## Reaching a target strain normal to the plane in BaPt5 (P6/mmm) through the biaxial strain in the (0001) plane

Runs with PBE in VASP were used to locate the biaxial strain in the (0001) plane at which the strain normal to the plane of BaPt5 (P6/mmm) equals 1.2 % to within 0.1 %. Calculations can only be done at -1.5, -0.75, +0.75 and +1.5 %.

The first run, at +0.75 %, gives −0.6 %. So far the value is too low. The next setting follows from the fact that a crystal that is stretched in a plane usually gets thinner across it, which points to −1.5 %. Its result is 1.2 %. With this result inside the tolerance, the search is complete after two runs.